Using r2SCAN in VASP, we searched for the share of Hf replaced by Zr at which BaSrHf2O6 (Cmcm) has a lattice parameter c of 8.268 Å, within 0.004 Å. Only 0, 25, 50, 75 and 100 % are available as settings for the runs.

The run at 0 % gives 8.232 Å.

The first run, at one end of the range of settings, gave a value below the target. All remaining settings lay on one side of it. We therefore ran 25 % next, which gave 8.254 Å.

The linear estimate is 41 %. The nearest setting we can use is 50 %. It gives 8.269 Å.

The result is close enough to 8.268 Å, so no further runs were needed.